**SiC (R3m): finding the biaxial strain in the (0001) plane that gives a chosen density**

For SiC (R3m), the density depends on the biaxial strain in the (0001) plane. Runs with Tersoff in LAMMPS are used to find where it equals 3.34 g/cm³, within 0.01 g/cm³. Calculations can be run only at the settings 0, +1, +2 and +3 %.

Starting at +2 %, we obtain 3.29 g/cm³. The value so far is too low. It is known that stretching a crystal usually lowers its density. The next setting is therefore +1 %, on the side this points to. It gives 3.34 g/cm³. With this result the target is met within the tolerance. In total the search took two runs.